### Search over share of Zn replaced by Cd for a target formation energy in MgZn3O4 (Pm)

The aim here is to find the share of Zn replaced by Cd at which MgZn3O4 (Pm) has a formation energy of −1.4483 eV/atom, within 0.0200 eV/atom. The formation energy was calculated with WC in SIESTA. The setting can take only the values 0, 16.7, 50, 83.3 and 100 %, and no other values were available for the calculations.

A first run at 50 % gives −1.6300 eV/atom. Because the value is too low and one run gives no direction, we made a second run at 16.7 %. This yields −1.7624 eV/atom.

A straight line through the last two runs reaches the target at about 96 %. The nearest available setting is 100 %, which gives −1.4585 eV/atom. With this, the target of −1.4483 eV/atom is met within the tolerance, and the search is finished after three runs.